## Gap between filled and empty levels of TiGeO4 (Cmmm) as a function of share of O replaced by N

For TiGeO4 (Cmmm), the gap between filled and empty levels depends on share of O replaced by N. Which value gives 0.85 eV, within 0.03 eV? PBEsol calculations in SIESTA 5.4.2 decide. Structure relaxation was done separately, with r2SCAN. The choice of settings is fixed. Calculations can be done at 0, 6.25, 12.5 and 25 %, and at no other values.

The first run, at 0 %, gives 1.07 eV. Because the first run sat at the end of the range and came out too high, only one side can be searched. 12.5 % is tried next. It yields 0.50 eV. By a straight line through the last two points, the target lies at about 4.8 %. The run at 6.25 %, the nearest setting, gives 0.86 eV. It meets the tolerance. In total the search took three runs.